The aim is to find the biaxial strain in its plane at which ZrPtSe2S2 (single layer) has a band gap of 0.802 eV, to within 0.006 eV. Calculations use PBE in Quantum ESPRESSO 7.5. Calculations can be done at 0, +0.8, +1.6 and +3.2 % only.

First run: +1.6 %, giving 0.755 eV. The value is below the target. To find the direction, we run at +3.2 % and get 0.803 eV. The result meets the target of 0.802 eV within the tolerance. The search ends after two runs.